An effective hole mass target and a screen of crystals of three elements

Which of these 9 crystals of three elements has an effective hole mass of 1.17 mₑ, give or take 0.06 mₑ? One candidate at a time, PBEsol calculations in GPAW answer that.

Based on earlier calculations, the candidates have the following band gap:

```
candidate           band gap (eV)
BaLiBi (P-6m2)               0.33
Na3SbS3 (R3c)                2.39
BaHfS3 (P4mm)                0.53
NaAsSe2 (R3m)                0.49
MgZn3Se4 (Cm)                1.45
Cu2IBr (R3m)                 0.54
Si7GeC8 (P3m1)               1.87
ZnHgS2 (Pmn2_1)              0.50
MgTa2O6 (P4_2/mnm)           2.87
```

For crystals of three elements, earlier results suggest that a larger band gap usually comes with a larger effective hole mass, so the choice follows that trend.

For BaLiBi, the first candidate, the calculation gives 0.08 mₑ.

To bring the value up, Na3SbS3 is next, as its band gap is larger (2.39 eV). The result is 1.65 mₑ.

From a linear estimate, the target should be near a band gap of 1.76 eV. Among the remaining crystals, Si7GeC8 (1.87 eV) is closest and gives 0.63 mₑ.

After three runs, I have to report no hit. The guiding rule, together with what the runs gave, puts the band gap of the wanted crystal between 1.87 eV and 2.39 eV, with 1.17 mₑ as the aim. No candidate left untried falls there. Nearest was Na3SbS3, with 1.65 mₑ.